For Sc3InN4 (P4/mmm), we look for the strain along [100] under uniaxial stress that gives a uniaxial stress of -3.654 GPa within 0.700 GPa. Each run is a calculation with PBEsol in VASP. The setup permits calculations at -2, -1, +1 and +2 %, and no other values can be chosen.

At +1 %, the calculation yields 3.533 GPa. It is known that more stretching needs more tensile stress. With the present value too high, the search therefore continues with -1 %, and the result is -3.746 GPa. With this value the target of -3.654 GPa is met within the tolerance, and the search is finished.